Locating a crystal with a set Fermi velocity among crystals that contain tantalum

Which of 8 crystals that contain tantalum has a Fermi velocity of 7.53 ×10⁵ m/s, within 0.04 ×10⁵ m/s? Candidates are run in turn with WC+SOC in FLEUR. The crystal structures were relaxed with PBEsol beforehand.

The table below gives the mean atomic mass of every candidate, known in advance.

| candidate | mean atomic mass (u) |
|---|---|
| ZrTaC2 (R-3m) | 74.05 |
| TaSiC2 (R-3m) | 58.26 |
| ZrTaC2 (P4/mmm) | 74.05 |
| TiTaC2 (R-3m) | 63.21 |
| TaVC2 (P4/mmm) | 63.98 |
| TaSi2 (I4/mmm) | 79.04 |
| TaNbC2 (P4/mmm) | 74.47 |
| TaMoC2 (P4/mmm) | 75.23 |

The choice of candidates follows a trend seen earlier for crystals that contain tantalum. Where the mean atomic mass is higher, the Fermi velocity is mostly higher as well. Run 1: TaSiC2, 6.57 ×10⁵ m/s. This is too low, so a crystal with a higher mean atomic mass is next: TaVC2, with 63.98 u. It gives 5.27 ×10⁵ m/s. The result for TaVC2 moved away from the target, against the rule of thumb. Mean atomic mass is therefore not the only factor. The search continues. Since the result is below target, TaSi2 is chosen for its higher mean atomic mass of 79.04 u. It gives 7.52 ×10⁵ m/s. That matches the target of 7.53 ×10⁵ m/s, so this crystal is the one sought. The search is complete after three runs.